At what strain along [110] under uniaxial stress does the volume per atom of MnGa2O4 (spinel) reach 10.81 Å³, to within 0.01 Å³? This is answered with a series of PBEsol calculations in VASP. Calculations can be carried out only at -3, -1.5, 0, +1.5 and +3 %, so any answer is restricted to these settings.

Starting at -1.5 % gives a value of 10.66 Å³. Because stretching a crystal usually gives it more volume and the current value is too low, the workflow selects +1.5 % as the next setting. It returns 10.77 Å³. Drawing a straight line through the two most recent points suggests about +2.6 %. The closest setting that can be used is +3 %, yielding 10.81 Å³. This meets the target of 10.81 Å³ within the tolerance, which concludes the search.

For reference, the runs are tabulated below in the sequence in which they were made.

```
strain (%)  volume per atom (Å³)
-1.5                       10.66
1.5                        10.77
3                          10.81
```